From a set of 9 crystals of space group R3c that contain oxygen, a crystal with a longitudinal speed of sound of 5.2 km/s (tolerance 0.1 km/s) is sought. The calculations are carried out with PBE in the unnamed plane-wave code, for one candidate at a time.

The following table lists the mean nearest-neighbour distance of the candidates, taken from previous calculations.

| candidate | mean nearest-neighbour distance (Å) |
|---|---|
| LuGaO3 | 2.008 |
| ScInO3 | 2.091 |
| LiNbO3 | 1.924 |
| YGaO3 | 2.021 |
| RuBiO3 | 2.128 |
| ScAlO3 | 1.927 |
| NaNbO3 | 2.002 |
| LiTaO3 | 1.952 |
| AlInO3 | 1.950 |

Earlier results for crystals of space group R3c that contain oxygen show that those with a larger mean nearest-neighbour distance mostly have a lower longitudinal speed of sound. This trend guides the choice of the next candidate.

1. For the first candidate, LiNbO3, the calculation yields 6.3 km/s.
2. Too high, so NaNbO3 is tried next, with a larger mean nearest-neighbour distance of 2.002 Å. Its result is 5.9 km/s.
3. With the value too high, LuGaO3 is chosen next for its larger mean nearest-neighbour distance of 2.008 Å. The calculation returns 5.2 km/s.

The deviation from the target is within the tolerance, which identifies this crystal as the one sought.